Tuning TiTa2NbC4 (Cmmm) to a chosen in-plane stress by varying the biaxial strain in the (001) plane

Our aim is an in-plane stress of 5.75 GPa for TiTa2NbC4 (Cmmm), within 1.00 GPa. The setting to vary is the biaxial strain in the (001) plane, and each run is an LDA calculation in VASP 6.6.1. Runs can be done at -1.6, -0.8, +0.8 and +1.6 %, but not at any setting in between or beyond.

A first calculation at +1.6 % yields 10.63 GPa. The value we have is too high, and we know that more stretching needs more tensile stress. That points us to -0.8 %. This run gives -5.82 GPa.

Drawing a straight line through the last two points puts the target near +0.89 %, so we run at +0.8 %, the closest setting available, and get 5.45 GPa. That is close enough to the target of 5.75 GPa, so the search ends after three runs.